The search covers 8 crystals of space group I4mm. The target is a maximum zone-centre phonon frequency without LO shift of 674.75 cm⁻¹ with a tolerance of 20.00 cm⁻¹, and each candidate is calculated singly with SevenNet-0 in SevenNet.

For each candidate the mean atomic mass is known in advance, as listed below.

```
candidate  mean atomic mass (u)
LaAlPbO4                   62.4
RuWO5                      52.1
BaIn2AuGe                 127.3
BaLaAlO4                   52.5
GaInBN3                    39.6
LaMgInO4                   48.9
Sr2ScS3F                   47.9
SrLaAlO4                   45.4
```

For crystals of space group I4mm, the maximum zone-centre phonon frequency without LO shift has mostly decreased as the mean atomic mass increased in earlier results. The choice of the next candidate follows this pattern.

First, Sr2ScS3F is examined. Its maximum zone-centre phonon frequency without LO shift is 325.71 cm⁻¹. The target lies above this value. The next crystal should have a lower mean atomic mass, and GaInBN3, at 39.6 u, is chosen. Its result is 1141.68 cm⁻¹. A straight line through the last two results puts the target at a mean atomic mass of about 44.3 u. Of the remaining candidates, SrLaAlO4 comes nearest, with 45.4 u. It gives 628.82 cm⁻¹. The search ends without a match. The results so far and the rule that guided the search put the mean atomic mass of the wanted crystal between 39.6 u and 45.4 u. None of the untried candidates falls in that range. The closest result was that of SrLaAlO4, at 628.82 cm⁻¹.